The task here is to find the biaxial strain in the (0001) plane at which the density of AlIn2Sb2As (P3m1) comes to 4.820 g/cm³, within 0.010 g/cm³. We answer it by calculation with PET-OMat-S in UPET. Only a discrete set of settings can be examined here, namely 0, +1, +2 and +3 %.

A first calculation at 0 % yields 4.962 g/cm³.

The value so far is too high. Since stretching a crystal usually lowers its density, the next setting lies on the side that corrects this, and it is +2 %. It gives 4.821 g/cm³.

This lies within the tolerance of the target, so the search ends after two runs.